Finding the strain along [11-20] under uniaxial stress that gives NbWTe2Se2 (P-6m2) a chosen volume per atom

This search looks for the strain along [11-20] under uniaxial stress that gives NbWTe2Se2 (P-6m2) a volume per atom of 24.16 Å³. The tolerance is 0.01 Å³. Each run uses rev-vdW-DF2 in CP2K 2026.2. The search is limited to -1.5, -1, -0.5 and 0 %. Runs cannot be made at any other setting.

At 0 %, the first calculation gives 24.27 Å³. So far the result is too high. Since stretching a crystal usually gives it more volume, the search moves to -1 %. That run gives 24.16 Å³. The result meets the target of 24.16 Å³ within the tolerance. The search stops after two runs.